### Finding the strain along [010] under uniaxial stress that gives FeNi (C2/m) a chosen density

At which strain along [010] under uniaxial stress does the density of FeNi (C2/m) equal 8.61 g/cm³, within 0.01 g/cm³? Calculations with PET-OMat-S in UPET settle it. Only -3, -1.5, 0, +1.5 and +3 % can be used. Other settings are not available for runs.

The first run is at 0 %. It gives 8.46 g/cm³.

The value so far is too low. It is known that stretching a crystal usually lowers its density. The next setting is therefore -3 %. It gives 8.61 g/cm³.

This lies within the tolerance. The search took two runs.